### GaAlSb2 (P-4m2): finding the share of Sb replaced by As that gives the wanted volume per atom

The task: find the share of Sb replaced by As at which GaAlSb2 (P-4m2) has a volume per atom of 23.0 Å³, within 0.3 Å³. We use PET-MAD-S 1.6 in UPET for each run. The calculations can be done at 0, 25, 50, 75 and 100 %. No other settings are available.

We start at 25 %. The result is 27.5 Å³. Too high. We do not yet know which way the setting should move. A second run at 75 % gives 24.3 Å³. Draw a straight line through the last two results. It hits the target near 95 %. We run at 100 %, the closest setting we have, and get 22.9 Å³. The search ends here, after three runs, since this result meets the target within the tolerance.